Tuning TiNb4CN4 (R3m) to a set volume per atom through the pressure

Question: at which pressure does the volume per atom of TiNb4CN4 (R3m) reach 10.78 Å³, within 0.01 Å³? Calculations with PET-OMat-S in UPET answer it. Runs are available only at 0, 2.5, 5 and 7.5 GPa.

At 0 GPa, the first run gives 10.88 Å³. The value so far is too high. Since pressure lowers the volume per atom, the next setting is 2.5 GPa. It gives 10.78 Å³. This is within the tolerance. The search ends.